The strain along [11-20] under uniaxial stress at which WMoS4 (P-6m2) reaches a given band gap

This part of the data set asks at which strain along [11-20] under uniaxial stress the band gap of WMoS4 (P-6m2) reaches 0.751 eV, within 0.007 eV. The answer comes from calculations with rev-vdW-DF2 in VASP 6.6.1. The settings covered by the runs are 0, +1, +2 and +3 %. No other settings can be checked with this data.

The first run, at +2 %, gives 0.832 eV. Too high so far. A second point is needed to find the direction, and the run at 0 % gives 0.885 eV. The last step went the wrong way, so the next run is at +3 %, on the other side. It gives 0.755 eV. This is within the tolerance, and the search ends after three runs.

The following table gives each of these runs in turn, in the same order as they were carried out.

| strain (%) | band gap (eV) |
|---|---|
| 2 | 0.832 |
| 0 | 0.885 |
| 3 | 0.755 |